The task is to identify which of 14 crystals of space group I-4m2 that contain carbon has a lattice parameter a of 3.90 Å, within 0.04 Å. The lattice parameter a is calculated for one candidate at a time with r2SCAN in VASP. The mean atomic masses of the candidates are known beforehand and are tabulated below.

```
candidate  mean atomic mass (u)
W2Si3C5                    51.2
Si3GeC2                    30.2
La2H2C                     58.4
Si2C3                      18.4
Si4C                       24.9
Y2H2C                      38.4
Ti2CO2                     27.9
Si7C3                      23.3
TiSi4C5                    22.0
Sc2H2C                     20.8
ZrSi2C3                    30.6
Ta2Ge2SnC                 106.3
Ge2SnPb2C                 115.1
Ge4SnC                     70.2
```

The selection relies on a trend seen in earlier results for crystals of space group I-4m2 that contain carbon: those with a higher mean atomic mass mostly have a larger lattice parameter a.

The first candidate is ZrSi2C3, whose lattice parameter a comes out as 3.23 Å.

The result lies below the target, so Ge4SnC is taken next because of its higher mean atomic mass of 70.2 u. It gives 3.85 Å.

To raise the result, the next crystal has a higher mean atomic mass: Ta2Ge2SnC, at 106.3 u. Its calculation gives 3.87 Å.

The crystal sought has thus been found after three runs.